Sought is the strain along [010] under uniaxial stress at which Si2GeO6 (C222) has a band gap of 7.33 eV, within 0.01 eV. Calculations with PBE0@PBE in GPAW are used. The calculations were based on structures previously relaxed with PBEsol. The settings available for runs are limited to 0, +1, +2 and +3 %.

At +2 %, a value of 7.28 eV is obtained.

This is too low, and the direction is not yet known, so a second run is made at +3 %. It gives 7.24 eV.

From a straight line through the last two results, the target is expected at about +0.8 %. The run at +1 %, the nearest possible, gives 7.31 eV.

A linear estimate from the last two runs puts the target near +0.4 %. At 0 %, the closest setting available, 7.33 eV is obtained.

This result lies within the tolerance of the target value, so no further runs were made.